We sought the pressure at which the lattice parameter a of WMoO6 (P4/mmm) reaches 5.3643 Å, within 0.0030 Å. The lattice parameter a was calculated with PBE in VASP. Only 0, 3, 6 and 9 GPa are available as settings for the runs.

The first run, at 9 GPa, gives 5.3444 Å.

The current result is too low. Because pressure usually shortens the lattice parameters, the search moved to 3 GPa, which gave 5.3880 Å.

From a straight line through the last two results, the target lies at about 6.3 GPa. At 6 GPa, the closest setting, the value is 5.3655 Å.

The result is close enough to 5.3643 Å, so no further runs were needed.